Tuning the volume per atom of MgGeAs2 (I-42d) by share of As replaced by Sb

Using UPET 0.3.1 with PET-OMat-S+D3(BJ), we search for the share of As replaced by Sb giving MgGeAs2 (I-42d) a volume per atom of 26.230 Å³, within 0.300 Å³. Only the settings 0, 25, 50, 75 and 100 % are available for runs.

Starting at 0 %, the calculation yields 24.577 Å³. Starting from an extreme setting left just one direction open once the first value proved too low. Next in line is 25 %, which yields 26.058 Å³. This lies within the tolerance of the target, so the search ends after two runs.